The aim of this experiment is to find the pressure at which Ti2SiSnO8 (Pmmm) has a lattice parameter b of 6.40 Å, with a tolerance of 0.01 Å. The runs use r2SCAN in VASP. We can perform runs at 0, 4, 8 and 16 GPa, but at no other settings.

Run 1 is made at 0 GPa. It gives 6.44 Å. Because pressure usually shortens the lattice parameters, a result that is too high tells us which side to search next. The protocol takes 4 GPa and obtains 6.40 Å. This value satisfies the tolerance, so the protocol stops at this point.